# Choice of a crystal with a prescribed elastic constant C12 from crystals of four elements

I searched 11 crystals of four elements for an elastic constant C12 of 132.3 GPa within 4.0 GPa. The elastic constant C12 of each candidate was computed individually with PET-OMAD-S in UPET. The table below lists the volume per atom of each candidate, taken from earlier calculations.

```
candidate,structure,volume per atom (Å³)
Zn3HgTe2S2,P3m1,24.840
Li2ZrMoO6,R3,10.634
InCuSn2P4,I-4,23.060
AlIn2BiP2,P3m1,26.940
Zr3TeSe3S2,R3,25.031
VBi2PO8,I-4,12.160
LiGaCdPt,F-43m,15.439
SrZnPdSi2,I-4m2,18.040
Mg2HgTe2Se,I-4m2,31.204
AlGaPN,P-6m2,15.345
AlIn3Sb3P,P3m1,30.743
```

The choice was guided by earlier results for crystals of four elements, in which a larger volume per atom mostly came with a lower elastic constant C12. A first calculation for InCuSn2P4 gave 58.1 GPa. This is too low, so I turned to a crystal with a smaller volume per atom: VBi2PO8, whose volume per atom is 12.160 Å³. It gave 134.5 GPa. With this result inside the tolerance, this crystal is the one sought, found after two runs.